## The strain along [0001] under uniaxial stress needed for a chosen mean nearest-neighbour distance in Be2Fe (P6_3/mmc)

The question is at which strain along [0001] under uniaxial stress the mean nearest-neighbour distance of Be2Fe (P6_3/mmc) reaches 2.154 Å, within 0.001 Å. We answer it with MACE-MPA-0 calculations in MACE. The settings we can actually compute are -2.25, -1.5, -0.75 and 0 %, and no others.

We start at 0 % and get 2.173 Å. The value so far is too high. Since stretching a crystal usually moves its atoms apart, the next setting to try is -0.75 %, and it gives 2.167 Å.

Drawing a line through the last two points puts the target near -2.37 %. We take -2.25 %, the closest option, and get 2.155 Å. That lands within the tolerance around the target 2.154 Å, and we stop.